Using PBE in VASP, we search for the biaxial strain in its plane at which the band gap of InSe (single layer) equals 1.458 eV to within 0.030 eV. In answering this, we are restricted to the settings at which a run can be made, namely -2, -1, 0, +1 and +2 %.

Starting at 0 %, we obtain 1.391 eV.

The value is below the target, but from one run alone we cannot tell in which direction to go. A second run at +1 % gives 1.225 eV.

The direction was wrong, so we move to the other side, to -1 %, and find 1.561 eV.

The target of 1.458 eV falls between the results for -1 % and 0 %, two adjacent settings, and neither is close enough to count. We therefore report the closer one, 0 %, with 1.391 eV, and note that a linear estimate puts the target at about -0.4 %.

For reference, the runs discussed above are gathered in the following table in the order in which they were made.

```
strain (%)  band gap (eV)
0                   1.391
1                   1.225
-1                  1.561
```